**Matching a target formation energy across crystals of three elements**

For 13 crystals of three elements, PBEsol calculations in VASP determine the formation energy one crystal at a time until one matches −2.41 eV/atom within 0.09 eV/atom.

The table below shows the mean nearest-neighbour distance of each candidate, as found in earlier calculations.

| candidate | structure | mean nearest-neighbour distance (Å) |
|---|---|---|
| Pt6SiGe3 | C2/m | 2.55 |
| MgAl2Ga | I-4m2 | 2.91 |
| Cd3PbTe4 | Pm-3m | 3.06 |
| MgSiO3 | C2/c | 1.70 |
| Ti4Au3Ir | P4/mmm | 2.72 |
| TiSeS | Cm | 2.43 |
| Mg4TeS3 | Cm | 2.49 |
| Si4Sn3Pb5 | P3m1 | 2.74 |
| ZnPbS2 | R3m | 2.45 |
| KIn9Co2 | P6/mmm | 2.77 |
| Ca2NCl | P-3m1 | 2.55 |
| Al2Cu2Ag | R-3m | 2.59 |
| Al2NiO4 | spinel | 1.92 |

The search draws on a trend from earlier results: crystals of three elements with a larger mean nearest-neighbour distance mostly have a higher formation energy.

We start with TiSeS, whose formation energy comes out as −1.22 eV/atom.

Since the value is too high, we move to a smaller mean nearest-neighbour distance and calculate Al2NiO4 (1.92 Å), which yields −2.38 eV/atom.

That matches the target of −2.41 eV/atom within the tolerance, and the search ends after two runs.